Selecting among crystals of three elements a crystal with a chosen band gap

We wish to identify which of 12 crystals of three elements comes within 0.200 eV of a band gap of 2.379 eV. Each candidate is calculated separately in Quantum ESPRESSO with AM05. All structures had been relaxed beforehand, using PBEsol. The following table lists the known mean atomic mass of each crystal.

```
candidate  structure  mean atomic mass (u)
CaSO4           Cmcm                 22.69
Hf3TiO8        I-42m                 59.28
SrCaBi        I4/mmm                112.23
TlAgI2        I4/mcm                141.51
Fe6Ge2C        P-62m                 54.70
MgSiO3          C2/m                 20.08
LiAg7O4         C2/m                 68.84
GaInO3           R3c                 46.51
CdZnS2          P3m1                 60.48
GaInP2           R3m                 61.62
AlInO3      P6_3/mmc                 37.96
Ga2AsP        Pmn2_1                 61.34
```

For crystals of three elements, earlier results suggest a simple rule: where the mean atomic mass is higher, the band gap is mostly smaller. We let this rule guide the search. The first candidate is LiAg7O4, with a calculated band gap of 0.517 eV. Because this is too low, the next run is for GaInO3, a crystal with a lower mean atomic mass (46.51 u). It yields 1.673 eV. A straight line through the last two results places the target at a mean atomic mass of about 32.87 u. Of the remaining candidates, AlInO3 comes nearest, with 37.96 u, and it gives 2.290 eV. This is the crystal we were looking for, and the search ends here after three runs.